Which of 8 crystals of the CdI2 type has a net spin moment per atom of 0.319 μB, within 0.030 μB? To find out, the net spin moment per atom was calculated for one candidate after another with PBE+D3(BJ) in VASP 6.6.1. The volume per atom of each candidate is already known from earlier calculations and is listed in the table below.

```
candidate	volume per atom (Å³)
VBr2	24.856
VCl2	21.052
VO2	10.795
CuCl2	19.567
CrBr2	24.700
RuS2	16.123
VI2	30.683
VTe2	23.424
```

Previous results indicate that, for crystals of the CdI2 type, those with a larger volume per atom tend to have a larger net spin moment per atom as well. I used this to select the candidates. First, CrBr2 was calculated, and the result is 1.333 μB. Since the result is too high, I moved to VO2, whose volume per atom is smaller at 10.795 Å³, and this gives 0.333 μB. This is close enough to 0.319 μB to meet the tolerance, so this crystal is the one that was wanted.